**Selecting among crystals that contain lanthanum by their formation energies**

Which of 12 crystals that contain lanthanum reaches a formation energy of −0.4399 eV/atom within 0.1000 eV/atom? I address this with r2SCAN calculations in VASP, one candidate after another. I start from the volume per atom values of the candidates, known from earlier calculations and collected in the following table.

| candidate | structure | volume per atom (Å³) |
|---|---|---|
| La3ScN | Pm-3m | 27.786 |
| LaSi2 | I4_1/amd | 21.791 |
| LaTiAl2O6 | Imm2 | 10.188 |
| La2In8Co | P4/mmm | 24.758 |
| LaMgPO | R-3m | 19.794 |
| LaLuMgO4 | I4mm | 12.550 |
| LaMg | CsCl type | 31.484 |
| La4Zr3O12 | R-3 | 13.810 |
| LiLa2MgAg4 | P4/mmm | 23.539 |
| LaAl2BiO6 | Fm-3m | 10.724 |
| KLaZr2O6 | P4/mmm | 14.118 |
| La3Pt3Bi4 | I-43d | 26.761 |

I guide the selection by a trend seen in earlier results for crystals that contain lanthanum: a larger volume per atom mostly comes with a higher formation energy.

A first calculation for LaTiAl2O6 yields −3.3304 eV/atom. With the result below the target, I move to La2In8Co, whose volume per atom of 24.758 Å³ is larger. The calculation gives −0.4319 eV/atom. I therefore take this crystal as the one I was looking for, since its result meets the target within the tolerance. In total I made two runs.